# Control of the lattice parameter b of Mn3Cu3Sn2 (Amm2) through the share of Cu replaced by Au

The question here is at which share of Cu replaced by Au the lattice parameter b of Mn3Cu3Sn2 (Amm2) reaches 6.4189 Å, within 0.0400 Å. I answered it with PBE calculations in VASP 6.6.1. Only a fixed set of settings could be run, namely 0, 33.3, 66.7 and 100 %.

My first calculation was made at 0 % and gave 5.5903 Å. Since the first result, taken at the outermost setting, was too low, only one direction was left to explore. The next run used 66.7 % and returned 5.8632 Å.

That step moved toward the target without reaching it. The next run, further on at 100 %, gave 6.4129 Å. This falls within the tolerance, and the search was complete.